**Targeting a prescribed longitudinal speed of sound of PbSe (rock salt) via the share of Pb replaced by Ge**

Calculations with PBEsol (VASP 6.6.1) are used to find the share of Pb replaced by Ge that brings the longitudinal speed of sound of PbSe (rock salt) to 3.646 km/s, within 0.070 km/s. Calculations are available only at the following settings: 0, 25, 50, 75 and 100 %.

Starting at 100 %, the calculation returns 4.811 km/s.

With the first result, obtained at the end of the range, exceeding the target, the remaining candidates all lie on one side. 50 % follows and yields 3.897 km/s.

The linear estimate is 36 %. The nearest setting, 25 %, is calculated next and gives 3.619 km/s.

This lies within the tolerance, and the search ends.